Target: volume per atom of TeO3 (R-3c) equal to 11.469 Å³ (tolerance 0.020 Å³). Varied: biaxial strain in the (10-10) plane. Method: LDA, VASP. The permitted settings are -1.6, -0.8, 0, +0.8 and +1.6 %. No other values can be requested.

The search starts at -1.6 %, which gives 11.104 Å³. -0.8 % is chosen next. The value so far is too low, and stretching a crystal usually gives it more volume. The run with -0.8 % gives 11.222 Å³. The last two runs, joined by a straight line, give an estimate of +0.87 %. At +0.8 %, the nearest setting available, the result is 11.469 Å³. That lies within the tolerance, so no further runs are made.